The target is a minimum direct gap of 2.58 eV, with a tolerance of 0.10 eV, and the candidates are 13 crystals that contain lead. Their minimum direct gap is calculated individually with rev-vdW-DF2 in VASP 6.6.1.

The volume per atom of each candidate is known from earlier calculations and is listed in the following table.

| candidate | volume per atom (Å³) |
|---|---|
| SnPb2Te2Se (P3m1) | 32.002 |
| PbZrO3 (P4mm) | 14.664 |
| Pb3P2O8 (R-3m) | 13.573 |
| HfPbSO2 (P4/mmm) | 17.355 |
| ZnSnPb2O4 (I4mm) | 18.825 |
| ZrPbS4 (P3m1) | 23.538 |
| Pb8Te2Se3S3 (Pm) | 29.923 |
| ZnPbSeS (P6_3mc) | 25.631 |
| Pb3Te2Se (P-3m1) | 32.727 |
| SnPbNF (Amm2) | 19.227 |
| MgPbS2 (R3m) | 28.147 |
| Pb3TeO6 (P2_1/m) | 18.230 |
| CaPbCl4 (P4/nmm) | 26.342 |

The selection relies on a trend found earlier for crystals that contain lead: a larger volume per atom mostly accompanies a smaller minimum direct gap. Starting with Pb3P2O8, one obtains 3.49 eV. This is too high, so a crystal with a larger volume per atom is taken next: SnPbNF, with a volume per atom of 19.227 Å³. It gives 1.11 eV. Joining the two most recent results by a straight line indicates a volume per atom of about 15.735 Å³. Among those left, PbZrO3 (14.664 Å³) lies nearest and gives 2.63 eV. Since this crystal matches the target of 2.58 eV, the search concludes with it.